**Search over biaxial strain in the (11-20) plane for a target in-plane stress in WO3 (P6/mmm)**

This section determines the biaxial strain in the (11-20) plane required for WO3 (P6/mmm) to reach an in-plane stress of 5.887 GPa within 1.000 GPa. All runs were performed in the unnamed plane-wave code at the r2SCAN level. The runs are restricted to the settings -2.4, -1.2, +1.2 and +2.4 %.

The first setting tested was +2.4 %, giving 11.350 GPa. Because more stretching needs more tensile stress, a result that is too high indicates on which side the next setting lies. -1.2 % was therefore run, giving -6.615 GPa.

A linear estimate from the last two results places the target near +1.3 %. The closest available setting is +1.2 %, which gave 5.974 GPa. With this result inside the tolerance, the search was concluded after three runs.

A complete list of the runs, in the order in which they were performed, is given in the table below.

\begin{tabular}{lr}
\hline
strain (\%) & in-plane stress (GPa) \\
\hline
2.4 & 11.350 \\
-1.2 & -6.615 \\
1.2 & 5.974 \\
\hline
\end{tabular}